Calculations with PBEsol in VASP 6.6.1 are used to find the biaxial strain in the (0001) plane at which the density of CaMn2Sb2 (P-3m1) matches 5.646 g/cm³, with a tolerance of 0.008 g/cm³. Runs were possible at 0, +1, +2 and +3 % only, and the discussion below is confined to these settings.

The search begins at 0 %, where the result is 5.698 g/cm³. At +2 %, the calculation gives 5.604 g/cm³. This setting was selected because the preceding value was too high and because stretching a crystal usually lowers its density. Linear estimation from the two latest runs suggests a setting of about +1.1 %. The nearest available choice, +1 %, is calculated next and yields 5.646 g/cm³. The result agrees with the target of 5.646 g/cm³ to within the tolerance, so no further runs are required.